From 11 crystals that contain silicon, a crystal with a minimum direct gap of 2.05 eV, within 0.10 eV, was sought. Each candidate was calculated individually with vdW-DF-cx in SIESTA 5.4.2. For each candidate, the volume per atom was already available from earlier calculations and is listed here.

| candidate | volume per atom (Å³) |
|---|---|
| ZrPtSi (half-Heusler) | 18.9 |
| NbRhSi (half-Heusler) | 16.9 |
| BaAlSiH (P3m1) | 20.7 |
| Si5Sn (Imm2) | 22.7 |
| SiSnC2 (P-4m2) | 13.2 |
| Si3N4 (I-43d) | 9.8 |
| ZnSiO3 (Amm2) | 12.9 |
| Ba3SiSe (P3m1) | 37.8 |
| WSiO5 (I4mm) | 15.0 |
| CaSiF6 (Fm-3m) | 15.6 |
| ZnSiN2 (Pna2_1) | 10.4 |

Earlier results for crystals that contain silicon had shown a tendency for those with a larger volume per atom to have a smaller minimum direct gap, and the search made use of this.

For ZnSiO3, the first crystal calculated, the result was 3.15 eV.

As the last result was too high, the search moved to a larger volume per atom and took NbRhSi (16.9 Å³), giving 0.75 eV.

A straight line through the last two results placed the target at a volume per atom of about 14.7 Å³. Of the remaining candidates, WSiO5 came closest (15.0 Å³) and gave 1.70 eV.

Fitting a straight line to the last two points gave a volume per atom of roughly 14.3 Å³ for the target. The candidate nearest to this, SiSnC2 (13.2 Å³), gave 2.03 eV.

This crystal met the requirement, and the search ended after four runs.